# Locating a given formation energy among crystals that contain niobium

Calculations with PET-OMat-S in UPET are used to find, among 12 crystals that contain niobium, one whose formation energy equals -1.365 eV/atom within 0.050 eV/atom. One candidate is calculated at a time. For reference, the mean nearest-neighbour distances of the candidates, taken from earlier calculations, are as follows.

| candidate | structure | mean nearest-neighbour distance (Å) |
|---|---|---|
| ZrNbCN | I4_1md | 2.2432 |
| TiNbN2 | C2 | 2.1387 |
| HfNbC2 | P4/mmm | 2.2818 |
| Nb2CN | C2/m | 2.2174 |
| NbCoMo | Ima2 | 2.5298 |
| Ta3NbC2 | P3m1 | 2.1938 |
| ZrTi2NbN4 | P4/mmm | 2.1660 |
| Hf3Nb3C2N4 | Cm | 2.2307 |
| NbZnNi2 | P4/mmm | 2.5708 |
| HfNbW2Si4 | Pmm2 | 2.5791 |
| NbCo2 | P6_3/mmc | 2.4988 |
| Ta5Nb5Ge6 | Cm | 2.6410 |

For crystals that contain niobium, earlier results indicate that mean nearest-neighbour distance and formation energy mostly rise together. Candidates with a larger mean nearest-neighbour distance are therefore expected to have a higher formation energy. HfNbW2Si4 is taken first. Its formation energy comes out as -0.211 eV/atom. As the result exceeds the target, the next candidate should have a smaller mean nearest-neighbour distance. TiNbN2, with 2.1387 Å, yields -1.357 eV/atom. The result is close enough to -1.365 eV/atom, so this is the crystal that was looked for. The search took two runs.